Searching crystals of space group Fm-3m for a given net spin moment per atom

Question: which of 10 crystals of space group Fm-3m has a net spin moment per atom of 0.38 μB, within 0.04 μB? Net spin moment per atom was calculated one candidate at a time with PBE in GPAW. Before these calculations, all crystal structures were relaxed with PBEsol. Earlier calculations give the following densities of states near the Fermi level for the candidates:

| candidate | DOS within 0.2 eV of the Fermi level (states/eV per atom) |
|---|---|
| ZrFeF6 | 0.79 |
| Ba2TaRuO6 | 0.34 |
| Sr2CuSbO6 | 0.32 |
| Ba2SrIrO6 | 0.28 |
| Co3Pd | 1.03 |
| La2TiMnS6 | 0.43 |
| K3CoF6 | 0.76 |
| Ni3Pd | 1.51 |
| MnFePd6 | 0.76 |
| Sr2CdOsO6 | 0.40 |

The choice is guided by earlier results for crystals of space group Fm-3m, where a higher density of states near the Fermi level mostly came with a larger net spin moment per atom. Starting with Sr2CdOsO6, the net spin moment per atom comes out as 0.20 μB. The result is too low. La2TiMnS6, whose density of states near the Fermi level is 0.43 states/eV per atom and so higher, gives 0.27 μB. That is below target. Next is K3CoF6, with a higher density of states near the Fermi level of 0.76 states/eV per atom. Result: 0.40 μB. K3CoF6 is on target at 0.40 μB. That took three runs.